Matching a wanted density with one of the crystals of space group P3m1 that contain selenium

Which of 10 crystals of space group P3m1 that contain selenium has a density of 6.6 g/cm³, within 0.1 g/cm³? We calculate the density for one candidate at a time, with PBE+D3(BJ) in VASP. The mean atomic mass of every candidate is already known:

```
candidate     mean atomic mass (u)
NbReSeS3                     75.71
TaWTe2Se2                   129.66
Pt2Se3S                     109.86
TiPt2Te5Se                  128.33
ZrWSeS3                      75.04
Pt2Mo2Te3Se5                113.31
NbWTe2Se2                   114.98
BeCdSeS                      58.11
AlAuSeS                      83.75
VWTe2Se2                    107.99
```

We can use a trend from earlier results: in crystals of space group P3m1 that contain selenium, a higher mean atomic mass usually comes with a higher density. Starting with Pt2Se3S, we get a density of 9.6 g/cm³. The result is above the target, so we move to a lower mean atomic mass. The crystal BeCdSeS, at 58.11 u, gives 4.7 g/cm³. A linear estimate from the last two results points to a mean atomic mass near 78.18 u. The closest remaining candidate is NbReSeS3, at 75.71 u, which gives 6.8 g/cm³. A straight line through the last two results puts the target at a mean atomic mass of about 74.03 u. Of the crystals left, ZrWSeS3 (75.04 u) comes nearest, and it gives 6.3 g/cm³. The search ends here without a match. From the results so far and the search rule, the crystal we want should have a mean atomic mass between 75.04 u and 75.71 u, but none of the untried candidates falls in that range. The closest result was that of NbReSeS3, at 6.8 g/cm³.